The task is to find a crystal with an entropy at 298 K of 42.0 J/(K·mol of atoms), within 1.0 J/(K·mol of atoms). There are 8 elemental crystals to choose from. We calculate them one by one with PBE in Quantum ESPRESSO 7.5. Earlier calculations give the mean nearest-neighbour distance of each candidate. The table below lists them.

| candidate | structure | mean nearest-neighbour distance (Å) |
|---|---|---|
| Cr | bcc | 2.47 |
| W | bcc | 2.76 |
| Ca | fcc | 3.91 |
| C | diamond | 1.55 |
| Be | hcp | 2.21 |
| Nb | bcc | 2.87 |
| Mg | hcp | 3.16 |
| Ta | bcc | 2.87 |

Earlier results hold a useful hint for elemental crystals. Those with a larger mean nearest-neighbour distance tend to have a higher entropy at 298 K. So the mean nearest-neighbour distance guides the search. First we calculate Cr. Its entropy at 298 K is 22.8 J/(K·mol of atoms). The value is below the target. Next comes Mg, whose mean nearest-neighbour distance is larger at 3.16 Å. The result is 32.1 J/(K·mol of atoms). A linear estimate through the two most recent results gives a mean nearest-neighbour distance of about 3.89 Å. Of the candidates still available, Ca lies nearest at 3.91 Å, and its result is 42.8 J/(K·mol of atoms). This is the crystal we want. It took three runs to find it.